Al3GaAs2P2 (Pm): adjusting strain along [010] under uniaxial stress to reach a required minimum direct gap

We seek the strain along [010] under uniaxial stress for which the calculated minimum direct gap of Al3GaAs2P2 (Pm) equals 1.036 eV within 0.030 eV. All runs use PBEsol in VASP. The setting can take only the values -4.5, -3, -1.5 and 0 %, and each run uses one of these.

Starting at 0 %, the calculation gives 1.320 eV. An extreme setting was used first, and the value it produced is above the target. Because no setting lies further out, the search proceeds inward to -1.5 %, which gives 1.236 eV. A straight line through the last two points puts the target near -5.1 %. We run at -4.5 %, the nearest available setting, and obtain 0.936 eV. A straight line through the last two runs reaches the target at about -3.5 %. The nearest available setting is -3 %, which gives 1.104 eV. Thus no setting qualifies. The target of 1.036 eV is bracketed by -4.5 % and -3 %, adjacent in the list of settings, and both fall outside the tolerance. Closest: -3 %, with 1.104 eV. Linear interpolation between the two results: about -3.6 %.